Which of 8 films that contain chromium has an electron affinity of 2.9 eV, within 0.1 eV? We calculate the electron affinity for one candidate at a time with PBEsol in Quantum ESPRESSO 7.5. Earlier calculations give the mean nearest-neighbour distance of each candidate:

```
candidate,crystal structure,film,mean nearest-neighbour distance (Å)
NbCrO4(100),I-4m2,7.7 Å,1.895
CrO2(001),P4_2/mnm,5.8 Å,1.754
KCrS2(11-20),R-3m,7.2 Å,2.497
YCrO3(001),Pnma,7.8 Å,1.987
TaCrO4(110),I4_1md,4.7 Å,1.869
Sr3CrN3(0001),P6_3/m,5.2 Å,2.070
VCrO4(110),Cmcm,9.2 Å,1.728
CsCrCl3(100),C2/m,18.6 Å,2.601
```

Among films that contain chromium, those with a larger mean nearest-neighbour distance mostly have a smaller electron affinity, according to earlier results. The search follows this.

1. The first calculation, for KCrS2(11-20), gives an electron affinity of 3.2 eV.
2. Since the value is too high, the next candidate has a larger mean nearest-neighbour distance. That is CsCrCl3(100), with 2.601 Å. Its result is 2.9 eV.

That matches the target of 2.9 eV. The search ends here.